We look for the biaxial strain in the (001) plane at which the density of BaSrRu2O6 (Amm2) reaches 7.154 g/cm³, within 0.020 g/cm³, and answer this with PBEsol calculations in VASP 6.6.1. At present the workflow accepts just the settings -2.4, -1.2, 0, +1.2 and +2.4 %.

Our first run uses 0 % and returns 7.000 g/cm³. The last run leaves the value too low. It is known that stretching a crystal usually lowers its density. Accordingly, the next run takes -1.2 %, giving 7.084 g/cm³. Drawing a straight line through the last two results, we expect the target at about -2.2 %. The closest setting we can use is -2.4 %, which gives 7.168 g/cm³. The value is close enough to 7.154 g/cm³, so no further runs follow.